Calculations with PBEsol in the unnamed code are used to find the biaxial strain in the (0001) plane at which the density of ZnCuS2 (P3m1) comes to 4.40 g/cm³, within 0.01 g/cm³. Only the settings 0, +1, +2 and +3 % are available for runs.

At 0 %, the first run yields 4.46 g/cm³.

It is known that stretching a crystal usually lowers its density. As the value obtained so far is too high, the search moves to +2 %, and the result there is 4.34 g/cm³.

The last two results, joined by a straight line, reach the target at about +1.0 %. A run at +1 %, the nearest setting, gives 4.40 g/cm³.

Since this falls within the tolerance, the search is complete after three runs.